## Screening crystals of space group I4/mmm for a chosen effective hole mass

The question is which of 8 crystals of space group I4/mmm has an effective hole mass of 0.331 mₑ, within 0.030 mₑ. The effective hole mass is calculated with PBE in VASP 6.6.1, one candidate at a time. All structures used here had previously been relaxed with PBEsol. For each candidate the band gap is known from earlier calculations and appears in the following table.

```
candidate    band gap (eV)
Ba2Ca3As2O2           1.15
Zr2Pb3O7              2.10
Sc2GaN3               0.40
Sr4Sb2O               0.90
Sc3AlN4               0.33
Mg3H2Cl4              3.80
Mg2CdPbF8             3.85
K2Na3I5               3.66
```

Since earlier results for crystals of space group I4/mmm mostly pair a larger band gap with a larger effective hole mass, the search is steered accordingly.

The first candidate is Ba2Ca3As2O2, with an effective hole mass of 0.856 mₑ.

Too high. Moving to a smaller band gap, the next candidate is Sc3AlN4 (0.33 eV), which gives 0.321 mₑ.

The crystal sought is thus found, its value meeting the target of 0.331 mₑ within the tolerance.